The question is which of 11 crystals that contain zinc has a band gap of 4.569 eV, within 0.100 eV. We calculate the band gap one candidate at a time with LDA in FLEUR. The geometries were taken as relaxed with PBEsol, a different method from the one used for these results.

Each candidate's mean atomic mass is known beforehand and is listed here.

| candidate | structure | mean atomic mass (u) |
|---|---|---|
| Zn2SeS | P-4m2 | 60.4 |
| NbZnAu6 | P4/mmm | 167.5 |
| Zn3SnSe2S2 | Cmm2 | 67.1 |
| MgZnF4 | I4_1md | 27.6 |
| Ti2ZnAg | P4/mmm | 67.2 |
| Mg2ZnPd | P4/mmm | 55.1 |
| ZnCdO2 | Cmmm | 52.4 |
| ZnBeS2 | R3m | 34.6 |
| LiZnPS4 | I-4 | 33.1 |
| ZnHgTeS | P3m1 | 106.4 |
| MgZn3O4 | Amm2 | 35.6 |

Earlier results for crystals that contain zinc show that a higher mean atomic mass mostly goes with a smaller band gap. We use that to guide the choice. Our first run is on Ti2ZnAg, which gives 0.000 eV. Too low. Next is MgZnF4, whose mean atomic mass is lower at 27.6 u, and it gives 4.528 eV. So this is the one, and the search ends here.